Target: band gap of Pb4Se3S (P4/mmm) equal to 0.58 eV, within 0.01 eV. The strain along [001] under uniaxial stress needed is found from r2SCAN calculations in VASP. Runs are possible only at the following settings: -4.5, -3, -1.5 and 0 %.

At −3 %, 0.51 eV is obtained.

Too low, but one run does not show which way to go. At −1.5 %, 0.58 eV is obtained. This is within the tolerance, and the search ends.